# Finding the right biaxial strain in the (001) plane for a target density in AlAs (zinc blende)

Using r2SCAN in VASP 6.6.1, I looked for the biaxial strain in the (001) plane at which the density of AlAs (zinc blende) equals 3.73 g/cm³ to within 0.01 g/cm³. Only the following settings could be computed: -2.25, -1.5, -0.75 and 0 %.

My first run, at 0 %, gives 3.70 g/cm³. So far the value was too low. It is well established that stretching a crystal usually lowers its density, so the next setting to try was −1.5 %, and it gave 3.76 g/cm³.

The linear estimate from the last two runs is about −0.75 %. The nearest setting I can use is −0.75 %, which gives 3.73 g/cm³. This falls within the tolerance, and I stopped there.